Progress on adjusting share of Pb replaced by Sn to bring the mean nearest-neighbour distance of PbSe (rock salt) to a target value

For PbSe (rock salt), the task is to tune the share of Pb replaced by Sn until the mean nearest-neighbour distance is 2.976 Å, within 0.004 Å. Each setting is calculated with AM05 in VASP. The calculations can be done at 0, 25, 50, 75 and 100 % and at no other settings.

A first run at 0 % yields 3.064 Å. The first run already used the setting at the end of the range, and its value came out too high. Only settings on one side remain, so the next run used 25 %, which gave 3.044 Å. The change went the right way but fell short. Moving on to 75 % gives 3.001 Å. The last step went the right way but not far enough, so the next run is at 100 %, further on. It gives 2.976 Å. The value is within the tolerance, and we stopped the search at this point, after four runs in total.